Which of the crystals of space group P2/m has the wanted minimum direct gap

The task is to find, among 14 crystals of space group P2/m, one with a minimum direct gap of 0.99 eV, give or take 0.10 eV. Each candidate is calculated in turn with HSE06 in VASP. These calculations start from structures relaxed with PBE+D3(BJ).

For every candidate, the mean atomic mass is already known:

```
candidate  mean atomic mass (u)
GaCuCl4                    45.8
PtSnS4                     73.7
W2SeS3                     90.5
CdPbI4                    137.9
HfTiS4                     59.1
TiPtSe2S2                  77.5
GeSn3S8                    57.1
Mo2SeS3                    61.2
GaCuBr4                    75.5
ZrHf3Se8                  104.9
BiSbTeSe2                 123.3
GeSn3O8                    46.4
Bi4Te3Se3                 145.6
ZrHf2TiS8                  62.7
```

Past calculations on crystals of space group P2/m point to a trend. A higher mean atomic mass mostly comes with a smaller minimum direct gap. This guides the choice of candidates. Starting with GaCuBr4, we get 1.67 eV. This is above the target. A candidate with a higher mean atomic mass should help, and ZrHf3Se8 has one, at 104.9 u. Its result is 1.03 eV. That result is close enough to the target of 0.99 eV. The search ends with this crystal.